**The biaxial strain in the (001) plane that brings Ge11Sn5 (Pm) to a chosen volume per atom**

At what biaxial strain in the (001) plane does the volume per atom of Ge11Sn5 (Pm) reach 26.97 Å³, within 0.05 Å³? Calculations with r2SCAN in VASP 6.6.1 answer the question. The calculations could be run only at -0.8, 0, +0.8 and +1.6 %.

At 0 %, the first calculation yields 26.58 Å³. The value stands too low at this point. Because stretching a crystal usually gives it more volume, the right move is clear. The search goes to +0.8 %. There it finds 26.94 Å³. The value falls within the tolerance. With two runs, the search is complete.